The goal is to find which of 13 crystals that contain yttrium has a maximum zone-centre phonon frequency without LO shift of 217.15 cm⁻¹, within 20.00 cm⁻¹. The maximum zone-centre phonon frequency without LO shift is calculated with r2SCAN in VASP, one candidate at a time. The table below lists the volume per atom of each candidate. These values come from earlier calculations.

| candidate | structure | volume per atom (Å³) |
|---|---|---|
| YSb | rock salt | 29.960 |
| YAlAu | half-Heusler | 23.735 |
| Y2Sc3N5 | I4/mmm | 12.848 |
| Y2ScGaN4 | P4mm | 12.855 |
| YGaN2 | P3m1 | 14.846 |
| YSc2AlN4 | Pmmm | 11.539 |
| YPd3 | Cu3Au type | 17.218 |
| YCo2 | cubic Laves | 15.360 |
| YPdSn | half-Heusler | 24.143 |
| YAl2GaN4 | P3m1 | 12.408 |
| Y3Sc2InN6 | P-3m1 | 13.244 |
| YPt3 | Cu3Au type | 17.215 |
| YScIn2N4 | P2/m | 12.862 |

We use a trend to guide the search. For crystals that contain yttrium, earlier results link a larger volume per atom to a lower maximum zone-centre phonon frequency without LO shift in most cases.

The search begins with Y2Sc3N5. Its maximum zone-centre phonon frequency without LO shift is 653.06 cm⁻¹.

The value lies above the target. A crystal with a larger volume per atom is therefore next. This is YAlAu, at 23.735 Å³. The result is 211.20 cm⁻¹.

The result lies within the tolerance. This crystal is the answer, found after two runs.